TaAs (I4_1md): adjusting the biaxial strain in the (001) plane to match a given in-plane stress

Here is a search problem. For TaAs (I4_1md), at which biaxial strain in the (001) plane does the in-plane stress come to 3.2 GPa within 0.3 GPa? The runs use PBEsol in VASP. For this exercise, a calculation can be done at -1, -0.5, +0.5 and +1 %, but not in between or beyond these values.

At +0.5 %, the first calculation gives 1.5 GPa.

So far the result is too low. Here it helps that more stretching needs more tensile stress. Following that, we move to +1 %, which gives 3.3 GPa.

This meets the target of 3.2 GPa within the tolerance, which took two runs in all.